At what biaxial strain in the (110) plane does GeO2 (rutile) have a maximum zone-centre phonon frequency without LO shift of 850.02 cm⁻¹, within 3.00 cm⁻¹? This is determined by calculation, using PBEsol in Quantum ESPRESSO. For this study, calculations are possible at -2.25, -1.5, -0.75 and 0 % and at no other setting.

A first calculation at 0 % yields 816.67 cm⁻¹. The initial run was made at a limit of the range, and its value is below the target. With only one side left to explore, the next run is −1.5 %. The result is 851.57 cm⁻¹. That lies within tolerance, and no further runs are needed. Interpolation between the runs suggests that 850.02 cm⁻¹ exactly corresponds to about −1.433 %.